The question here is at which strain along [0001] under uniaxial stress the uniaxial stress of Si9Ge5 (R3m) reaches 2.63 GPa, within 0.30 GPa, and calculations with LDA in SIESTA are used to answer it. At our disposal are runs at the settings -1.5, -0.75, +0.75 and +1.5 % and at no others, and it is within this set that the answer has to be found.

Starting at +0.75 %, one obtains 1.28 GPa. It is known that more stretching needs more tensile stress. With the current value too low, this fixes the side on which the search must continue, and the run with +1.5 % returned 2.53 GPa. This meets the target 2.63 GPa within the tolerance, which concludes the search after two runs.